We determine the strain along [100] under uniaxial stress for which the volume per atom of ZrTi7Si8 (Pmmm) comes to 14.597 Å³, within 0.010 Å³, by a sequence of calculations with PBEsol in GPAW. At settings other than -1, 0, +1 and +2 %, no runs could be done.

The calculation at 0 % serves as a starting point and gives 14.562 Å³. The current result is too low, and stretching a crystal usually gives it more volume. This fixes the side on which the next setting is chosen. At +1 % the calculation gives 14.629 Å³. The target of 14.597 Å³ falls between the results for 0 % and +1 %, two adjacent settings, and outside the tolerance of both. The result for +1 %, 14.629 Å³, is the closer. Connecting the two results by a straight line gives about +0.5 % as the point where the target is reached.